**The thickness of a hydrogen-capped film with (10-10) faces at which GeC (wurtzite) reaches a target minimum direct gap**

Runs with HSE06@PBE in GPAW are used to find the thickness of a hydrogen-capped film with (10-10) faces at which GeC (wurtzite) has a minimum direct gap of 3.345 eV, to within 0.010 eV. Each structure had first been relaxed with PBE. Calculations are available only at the following settings: 8.4, 11.3, 14.1 and 16.9 Å.

The first run, at 14.1 Å, gives 3.397 eV. That exceeds the target, but one point alone does not indicate which way to go. A second run at 8.4 Å gives 3.599 eV. The last step went the wrong way, so the next run is at 16.9 Å, on the other side. It gives 3.350 eV. The result agrees with the target of 3.345 eV within the tolerance, so the search stops here.